## Matching a specified minimum direct gap among crystals of space group P-3m1

The question is which of 13 crystals of space group P-3m1 has a minimum direct gap equal to 1.24 eV to within 0.10 eV. Candidates are calculated one after another with PBE+D3(BJ), using SIESTA. Candidates and their known mean atomic mass:

```
candidate  mean atomic mass (u)
Mg2ZnO3                   27.00
La2O3                     65.16
CaCd2As2                  82.95
La2SO2                    68.38
Ga2TeSe                   86.50
CaCd2P2                   65.37
CaMg2Bi2                 101.33
Lu2SO2                    82.80
Li2CuBr3                  52.86
Na2CuBr3                  58.21
CuAg2Br3                  86.50
GaInS2                    62.17
CaCd2Sb2                 101.68
```

For crystals of space group P-3m1, earlier results indicate that mean atomic mass and minimum direct gap mostly move in opposite directions: a higher mean atomic mass goes with a smaller minimum direct gap. This relation is used to select candidates. For CaCd2As2, the first crystal calculated, the minimum direct gap comes out as 0.41 eV. To raise the result, La2SO2 is chosen, whose mean atomic mass is lower (68.38 u). Its value is 3.42 eV. From a linear estimate, the target corresponds to a mean atomic mass near 78.93 u. Lu2SO2, with 82.80 u, is the nearest remaining choice and gives 3.33 eV. The search ends here without a candidate. According to the rule that guided it and the values computed so far, the wanted crystal would have a mean atomic mass from 82.80 u to 82.95 u, and none of the candidates not yet computed lies in that interval. Of the crystals computed, CaCd2As2 came closest, at 0.41 eV.